Calculations with r2SCAN, run in the unnamed code, are used to locate the biaxial strain in the (0001) plane at which the density of LaY4N5 (R-3m) comes to 6.133 g/cm³, with a tolerance of 0.020 g/cm³. Calculations are available at -1, 0, +1 and +2 % and at no other settings.

Starting at 0 % gives a value of 6.085 g/cm³.

With the current result too low, the next step follows from the fact that stretching a crystal usually lowers its density. That step is -1 %, and its value is 6.176 g/cm³. Although the results for the neighbouring settings -1 % and 0 % enclose the target of 6.133 g/cm³, both remain outside the tolerance. The best of them is -1 %, which gives 6.176 g/cm³. By linear interpolation the target would be reached at about -0.5 %.